Which of 8 crystals of space group R3 that contain oxygen has a Young's modulus of 121.86 GPa, within 3.00 GPa? We calculate the Young's modulus for one candidate at a time with SevenNet-0 in SevenNet. From earlier calculations, the formation energy of each candidate is already known, and the table below lists these values.

\begin{tabular}{lr}
\hline
candidate & formation energy (eV/atom) \\
\hline
ScGa3O6 & -2.2636 \\
ScAl3O6 & -3.1408 \\
ScAlBi2O6 & -2.2645 \\
MgZnSiGeO6 & -2.1544 \\
GaHgSn2O6 & -1.3213 \\
In3SbO6 & -1.4681 \\
ScIn3O6 & -2.0740 \\
MgHfZnSnO6 & -2.3903 \\
\hline
\end{tabular}

Earlier results for crystals of space group R3 that contain oxygen show that those with a higher formation energy mostly have a lower Young's modulus, and we use this to guide the choice.

The first candidate is ScAl3O6, and its Young's modulus comes out as 272.46 GPa. The result is above the target, so we pick a crystal with a higher formation energy. In3SbO6, at -1.4681 eV/atom, gives 111.65 GPa. The result is below the target, so we pick a crystal with a lower formation energy. MgZnSiGeO6, at -2.1544 eV/atom, gives 188.51 GPa. To bring the result down, we choose ScIn3O6, whose formation energy is higher at -2.0740 eV/atom. The calculation gives 151.04 GPa. The results so far and the rule that guided the search indicate that the crystal we are after should have a formation energy between -2.0740 eV/atom and -1.4681 eV/atom. None of the untried candidates falls in that range, so the search ends here without a match. The closest result was that of In3SbO6, at 111.65 GPa.